Screening nitrogen-doped crystals that contain carbon for a target substitution energy

The search covers 11 nitrogen-doped crystals that contain carbon, and ends when a candidate with a substitution energy of 4.17 eV, within 0.30 eV, is found. Each PBEsol calculation is done in VASP. For reference, the table below lists the distance to the site's neighbours of every candidate from previous calculations.

```
candidate	crystal structure	defect	mean distance to neighbours (Å)
Si3C	P3m1	N-doped, cell of 36 atoms	2.0131
Al4C3	R-3m	N-doped, +1.5% biaxial strain in the (0001) plane, cell of 28 atoms	2.0515
Al4CO4	Cmc2_1	N-doped, cell of 36 atoms	1.8835
WMoC2	Pmm2	N-doped, cell of 32 atoms	2.1888
TiC	rock salt	N-doped, cell of 32 atoms	2.1412
SrHfB2C2	P-3m1	N-doped, cell of 24 atoms	1.7307
VC	rock salt	N-doped, cell of 32 atoms	2.1078
C	I4_1/amd	N-doped, −1% biaxial strain in the (001) plane, cell of 32 atoms	1.5737
ZrHfC2	R-3m	N-doped, cell of 28 atoms	2.3172
Hf2TlC	P6_3/mmc	N-doped, cell of 32 atoms	2.2426
ScAlCO	R-3m	N-doped, cell of 32 atoms	1.9782
```

Earlier results for nitrogen-doped crystals that contain carbon show that those with a larger distance to the site's neighbours mostly have a lower substitution energy, which guides the choice of candidate. N-doped Si3C is tried first and gives -0.30 eV. This is too low, so a crystal with a smaller distance to the site's neighbours is tried next: N-doped C, whose distance to the site's neighbours is 1.5737 Å. It gives 4.08 eV. With this result the crystal sought has been found, and the search ends.